My goal was to find, among 13 crystals of two elements, one whose c-axis phonon-limited resistivity at 300 K comes to 14.04 μΩ cm within 0.70 μΩ cm. I ran r2SCAN calculations in the unnamed plane-wave code for one candidate at a time. Here is the Drude plasma energy for each candidate, taken from earlier calculations:

<table>
<tr><th>candidate</th><th>structure</th><th>Drude plasma energy (eV)</th></tr>
<tr><td>Ta3W2</td><td>I4/mmm</td><td>7.133</td></tr>
<tr><td>Zr2Ag</td><td>I4/mmm</td><td>3.878</td></tr>
<tr><td>W2Mo</td><td>P-3m1</td><td>7.824</td></tr>
<tr><td>RhRu3</td><td>P-6m2</td><td>7.547</td></tr>
<tr><td>ScB2</td><td>P6/mmm</td><td>5.587</td></tr>
<tr><td>PtRh</td><td>P4/mmm</td><td>9.127</td></tr>
<tr><td>PdSb</td><td>NiAs type</td><td>6.845</td></tr>
<tr><td>RuO2</td><td>rutile</td><td>3.402</td></tr>
<tr><td>IrO2</td><td>rutile</td><td>3.893</td></tr>
<tr><td>CuPt3</td><td>P4/mmm</td><td>7.185</td></tr>
<tr><td>VMo2</td><td>I4/mmm</td><td>7.136</td></tr>
<tr><td>AgAu3</td><td>I4/mmm</td><td>8.318</td></tr>
<tr><td>MoP</td><td>WC type</td><td>5.498</td></tr>
</table>

Earlier results for crystals of two elements show that those with a higher Drude plasma energy mostly have a lower c-axis phonon-limited resistivity at 300 K, so I used that to guide my choice.

1. I started with PtRh, whose c-axis phonon-limited resistivity at 300 K came out at 6.91 μΩ cm.
2. That was too low. I tried RhRu3 next, with a Drude plasma energy of 7.547 eV, which is lower, and found 11.26 μΩ cm.
3. Following a straight line through the last two results, the target lies at a Drude plasma energy of about 6.537 eV. The nearest crystal left is PdSb (6.845 eV), and its result was 15.76 μΩ cm.
4. From a linear estimate based on the last two results, the target should be near a Drude plasma energy of 7.113 eV. The closest remaining candidate is Ta3W2, at 7.133 eV, which gave 14.23 μΩ cm.

That makes this the crystal I was after, matching 14.04 μΩ cm closely enough.